Finding the right share of Ag replaced by Pd for a target lattice parameter a in Ag (fcc)

Using LDA in GPAW, I looked for the share of Ag replaced by Pd at which the lattice parameter a of Ag (fcc) equals 3.960 Å to within 0.008 Å. The settings available to me were limited to 0, 25, 50, 75 and 100 %.

I began with 50 %, which gives 3.916 Å.

That is too low, and one run does not tell me which way to go, so I tried 0 % next. It gives 4.002 Å.

The linear estimate from the last two runs is about 24 %. The nearest setting I can use is 25 %, which gives 3.956 Å.

This falls within the tolerance, and I stopped there.